Determination of the share of B replaced by C required for a target distance to the site's neighbours in FeCoB (Fmmm)

For FeCoB (Fmmm), the share of B replaced by C required to bring the distance to the site's neighbours to 2.1296 Å, within 0.0006 Å, was established by a series of SevenNet-0 calculations with SevenNet 0.13.0. The search is limited to the values 0, 8.33, 12.5 and 25 %, at which calculations can be performed.

A value of 2.1396 Å resulted from the initial run at 12.5 %. A second run at 25 % was made to determine the direction, since the first value was too high. It yielded 2.1421 Å.

The result moved away from the target. A run at 8.33 %, on the other side, gave 2.1378 Å. The direction of the last step was correct, but a larger change was needed. At 0 %, a value of 2.1296 Å was found. This is within the tolerance, and the search was therefore ended.

All runs described above are listed in the following table in the order in which they were performed.

```
share replaced (%)  mean distance to neighbours (Å)
12.5                                         2.1396
25                                           2.1421
8.33                                         2.1378
0                                            2.1296
```